Sought is the pressure that brings the lattice parameter c of VPt (Pmma) to 4.7299 Å, to within 0.0030 Å, as calculated with mBEEF in VASP. Only the following settings are available: 0, 2.5, 5 and 10 GPa.

A first calculation at 0 GPa yields 4.7449 Å. The value so far is too high. Since pressure usually shortens the lattice parameters, the next setting is 5 GPa, which gives 4.7137 Å.

Drawing a straight line through the last two results puts the target at about 2.4 GPa, so 2.5 GPa is run next and gives 4.7279 Å. The search therefore ends here, after three runs, with a result close enough to 4.7299 Å.

Each run mentioned above appears in the following table, in the order it was made.

\begin{tabular}{lr}
\hline
pressure (GPa) & c (Å) \\
\hline
0 & 4.7449 \\
5 & 4.7137 \\
2.5 & 4.7279 \\
\hline
\end{tabular}